In this example, the biaxial strain in the (001) plane is sought at which the density of GaIn3As2P2 (Cm) reaches 5.12 g/cm³, within 0.01 g/cm³. The question is answered by calculations with PET-MAD-S 1.6 in UPET. The choice of settings is limited, since a run can be set up only at -2, -1, 0, +1 and +2 %.

The first run is made at +1 %, and a value of 5.01 g/cm³ is obtained. A value that is too low has been obtained. As stretching a crystal usually lowers its density, the next run is made at 0 %. This run yields 5.08 g/cm³. A linear estimate from the last two runs puts the target at about −0.6 %. Since the nearest setting that can be used is −1 %, the next run is made there. It gives 5.13 g/cm³. The difference from the target, 5.12 g/cm³, is now within the tolerance, so the search can be ended.